The question is at which biaxial strain in the (110) plane the band gap of KMgF3 (cubic perovskite) reaches 11.03 eV, within 0.01 eV. We answer it with G0W0@PBE calculations in VASP. Before these calculations, the structures had been relaxed with PBE. Only -1, -0.5, 0, +0.5 and +1 % are possible settings for a run here.

Starting from −0.5 %, we obtain 11.14 eV. Too high, and with a single point the direction is unclear. A second run at −1 % gives 11.19 eV. From the last two runs, a straight line gives about +0.60 %. Closest available is +0.5 %, which gives 11.03 eV. This is close enough to 11.03 eV, within the tolerance. The search ends after three runs.

Laid out in one table, in the order they were done, the runs look like this:

```
strain (%)  band gap (eV)
−0.5                11.14
−1                  11.19
0.5                 11.03
```